The minimum direct gap of crystals that contain molybdenum and the search for a target value

The question is which of 14 crystals that contain molybdenum reaches a minimum direct gap of 3.230 eV, to within 0.080 eV. Each candidate is calculated in turn using PBE in SIESTA. The crystal structures had been relaxed with PBEsol before these calculations. Below, the table lists the mean atomic mass of each candidate, which is already known.

| candidate | mean atomic mass (u) |
|---|---|
| CaMoO4 (I4_1/a) | 33.34 |
| WMoO6 (P4/n) | 46.97 |
| W2MoO9 (P-3m1) | 50.64 |
| K2TiMoO6 (Amm2) | 31.80 |
| Sr2ZnMoO6 (Fm-3m) | 43.26 |
| W3MoO12 (P4) | 52.47 |
| W3MoO12 (I4mm) | 52.47 |
| Sr2MgMoO6 (Fm-3m) | 39.15 |
| W2MoO9 (Cmmm) | 50.64 |
| SrMoSnO6 (P312) | 44.25 |
| ZrMoO5 (Pm) | 38.17 |
| Y2MoGeS8 (I-4m2) | 50.24 |
| WMoO6 (Pmma) | 46.97 |
| Ag6MoGeS8 (Pm) | 67.02 |

Among crystals that contain molybdenum, a higher mean atomic mass has mostly come with a smaller minimum direct gap in earlier results. The search used this to decide which candidate to try.

We start with Ag6MoGeS8, which gives a minimum direct gap of 0.880 eV.

Too low, so a crystal with a lower mean atomic mass is tried: Sr2ZnMoO6, at 43.26 u, which gives 2.352 eV.

This is too low, so a crystal with a lower mean atomic mass is next: CaMoO4, whose mean atomic mass is 33.34 u. It gives 3.280 eV.

This is within the tolerance, and the search ended after three runs with this crystal.